We want the strain along [0001] under uniaxial stress at which Bi2TeSe2 (R-3m) has a reflectance at 589 nm of 56.0 %, with a tolerance of 0.1 %. Each run is an r2SCAN+D3(BJ) calculation in VASP. Only the following settings can be used in a run: 0, +1.2, +2.4 and +3.6 %.

At 0 %, the first run gives 58.8 %.

The result of the first run, made at the edge of the range of settings, was above the target. This leaves settings on one side only. Of these, +2.4 % is run next, with the result 56.9 %.

The linear estimate from the last two runs is about +3.5 %. At +3.6 %, the nearest available setting, the result is 56.0 %.

The result meets the target of 56.0 % within the tolerance. The search stops here.